The ionisation energy of 14 films with (110) faces that contain sulfur is calculated one by one with PBE in Quantum ESPRESSO until one comes to 5.1 eV within 0.1 eV. Earlier calculations provide the mean nearest-neighbour distance for all candidates, as shown here.

| candidate | crystal structure | film | mean nearest-neighbour distance (Å) |
|---|---|---|---|
| Pb5TeS4(110) | C2/m | 8.2 Å | 2.765 |
| BeS(110) | zinc blende | 8.6 Å | 2.063 |
| CuInS2(110) | I-42d | 7.9 Å | 2.316 |
| SnS(110) | Pnma | 7.6 Å | 2.598 |
| Li3PSe2S2(110) | Fmm2 | 11.6 Å | 2.249 |
| Cd2TeS(110) | – | 9 Å, S at the surface | 2.615 |
| Si5S8O2(110) | – | 10 Å, O at the surface | 1.981 |
| Si5Te2S8(110) | – | 10 Å, Te at the surface | 2.169 |
| Cd5Te3S2(110) | – | 12 Å, S at the surface | 2.684 |
| Pb6SeS5(110) | P2/m | 11.1 Å | 2.785 |
| LaSO(110) | Cmce | 8.2 Å | 2.212 |
| SiS2(110) | I-42d | 12.0 Å | 2.105 |
| PbS(110) | rock salt | 8.5 Å | 2.756 |
| Si4SO7(110) | – | 12 Å, S at the surface | 1.650 |

Among films with (110) faces that contain sulfur, a larger mean nearest-neighbour distance has mostly gone with a lower ionisation energy in earlier results. The choice of the next candidate relies on this, within films with (110) faces that contain sulfur only. The search begins with Si5Te2S8(110), whose ionisation energy comes out at 5.8 eV. The next candidate, CuInS2(110), has a larger mean nearest-neighbour distance of 2.316 Å and gives 5.1 eV. The search stops here, since this crystal meets the target. Total: two runs.